## Adjusting share of Ge replaced by Ti to reach a set volume per atom in GeO2 (rutile)

The question was which share of Ge replaced by Ti gave GeO2 (rutile) a volume per atom of 9.943 Å³, within 0.050 Å³. It was answered with calculations using MACE-MPA-0 in MACE 0.3.16. The set of settings at which runs could be made was restricted to 0, 25, 50, 75 and 100 %.

Starting at 75 %, the calculated value was 10.446 Å³.

Being too high, the first result alone did not indicate which way to move. A second run at 50 % gave 10.212 Å³.

A linear estimate from the last two runs put the target at about 21 %, so the next run was made at the nearest available setting, 25 %. It gave 9.961 Å³.

This was within the tolerance of the target, and the search ended after three runs.

All runs were recorded in the following table in the sequence in which they were made.

| share replaced (%) | volume per atom (Å³) |
|---|---|
| 75 | 10.446 |
| 50 | 10.212 |
| 25 | 9.961 |